**Search among crystals that contain iodine for a crystal with the wanted bulk modulus**

Runs with PBEsol in VASP are made on 10 crystals that contain iodine, one candidate at a time, to find one with a bulk modulus of 12.39 GPa to within 0.60 GPa.

The volume per atom of each candidate is known from earlier calculations:

| candidate | structure | volume per atom (Å³) |
|---|---|---|
| CsRbIBr | I4/mmm | 40.029 |
| Li4IBr3 | Pm-3m | 21.442 |
| Na3LiI4 | Pm-3m | 31.282 |
| K4HI3 | P4/mmm | 39.780 |
| K2AgI3 | P-3m1 | 36.385 |
| Zn6P3IBr2 | P31m | 24.029 |
| Cs3I2Br | I4/mmm | 52.957 |
| Rb4I3F | Pm-3m | 44.579 |
| Cs4ICl3 | Im-3m | 37.508 |
| Li2HI | P4/mmm | 19.993 |

Earlier results for crystals that contain iodine show that those with a larger volume per atom mostly have a lower bulk modulus, which guides the choice here.

The calculation for CsRbIBr, the first candidate, gives 14.53 GPa. As the result is above the target, the next candidate should have a larger volume per atom. Rb4I3F, at 44.579 Å³, comes out at 11.98 GPa. That matches the target of 12.39 GPa. Search closed after two runs.